Finding a crystal with a wanted density of states near the Fermi level among films with (110) faces

Which of 12 films with (110) faces has a density of states near the Fermi level of 0.735 states/eV per atom, within 0.030 states/eV per atom? We compute the density of states near the Fermi level one candidate at a time with PBE in Quantum ESPRESSO 7.5.

Earlier calculations give the mean nearest-neighbour distance of each candidate:

```json
[
  {"candidate": "HfTiCN(110)", "crystal structure": "P4/mmm", "film": "9.0 Å", "mean nearest-neighbour distance (Å)": 2.147},
  {"candidate": "WMo6(110)", "crystal structure": "C2/m", "film": "4.3 Å", "mean nearest-neighbour distance (Å)": 2.473},
  {"candidate": "GaInSe2(110)", "crystal structure": "P4/mmm", "film": "5.8 Å", "mean nearest-neighbour distance (Å)": 2.763},
  {"candidate": "Ti2CrN3(110)", "crystal structure": "I4/mmm", "film": "8.4 Å", "mean nearest-neighbour distance (Å)": 2.013},
  {"candidate": "Al5Ni3Cu2(110)", "crystal structure": "P4/mmm", "film": "6.2 Å", "mean nearest-neighbour distance (Å)": 2.486},
  {"candidate": "Mo5As4(110)", "crystal structure": "I4/m", "film": "13.7 Å", "mean nearest-neighbour distance (Å)": 2.536},
  {"candidate": "MnNi(110)", "crystal structure": "CsCl type", "film": "8.3 Å", "mean nearest-neighbour distance (Å)": 2.474},
  {"candidate": "MoB4(110)", "crystal structure": "Immm", "film": "10.2 Å", "mean nearest-neighbour distance (Å)": 1.832},
  {"candidate": "Mn2ZnAl(110)", "crystal structure": "P4/mmm", "film": "5.8 Å", "mean nearest-neighbour distance (Å)": 2.605},
  {"candidate": "MnGaNiAg(110)", "crystal structure": "P4mm", "film": "8.1 Å", "mean nearest-neighbour distance (Å)": 2.523},
  {"candidate": "AlRu(110)", "crystal structure": "CsCl type", "film": "12.7 Å", "mean nearest-neighbour distance (Å)": 2.590},
  {"candidate": "NiRuGe2(110)", "crystal structure": "P4/mmm", "film": "6.5 Å", "mean nearest-neighbour distance (Å)": 2.537}
]
```

Following earlier results for films with (110) faces, in which a larger mean nearest-neighbour distance mostly came with a higher density of states near the Fermi level, the choice is made accordingly. First up is Al5Ni3Cu2(110): 0.482 states/eV per atom. Too low. Next is Mn2ZnAl(110), with the larger mean nearest-neighbour distance of 2.605 Å, giving 0.737 states/eV per atom. The result is within tolerance, so this is the crystal sought, and the search ends after two runs.